Using PBEsol in the unnamed code, we calculate the ionisation energy of 9 films with (110) faces one by one until one comes within 0.200 eV of 7.256 eV.

The table below lists the band gap for each candidate, as found in earlier calculations.

| candidate | crystal structure | film | band gap (eV) |
|---|---|---|---|
| ScTaO4(110) | P2/c | 3.7 Å | 3.647 |
| Sr2ZnAsP(110) | Cmc2_1 | 16.3 Å | 0.727 |
| Pb5Te4Se(110) | I4/mmm | 9.6 Å | 0.658 |
| Y2Si2O7(110) | C2/m | 10.7 Å | 4.282 |
| YPO4(110) | I4_1/amd | 7.3 Å | 4.737 |
| C(110) | diamond | 18.9 Å, H-capped | 1.995 |
| MgSe(110) | rock salt | 9.7 Å | 0.770 |
| PbSe(110) | – | 9 Å, Pb at the surface | 1.025 |
| BeTe(110) | zinc blende | 17.8 Å | 1.477 |

Earlier results for films with (110) faces show that those with a larger band gap mostly have a higher ionisation energy. We use that to pick the next candidate.

We start with Y2Si2O7(110), which gives 6.351 eV.

That is too low, so we pick a crystal with a larger band gap next: YPO4(110), whose band gap is 4.737 eV. It gives 7.372 eV.

So this crystal matches within the tolerance, and the search stops here.